## The biaxial strain in the (001) plane at which GaIn2As2P (P-4m2) attains a given density

At what biaxial strain in the (001) plane does the density of GaIn2As2P (P-4m2) come to 5.30 g/cm³, within 0.01 g/cm³? This is settled by calculations with PBEsol in VASP. Calculations are available only at -1, 0, +1 and +2 %.

Starting at 0 %, the result is 5.25 g/cm³.

The result is too low, and because stretching a crystal usually lowers its density, the search moves to −1 %, where the value is 5.30 g/cm³. This lies within the tolerance, and the search ends after two runs.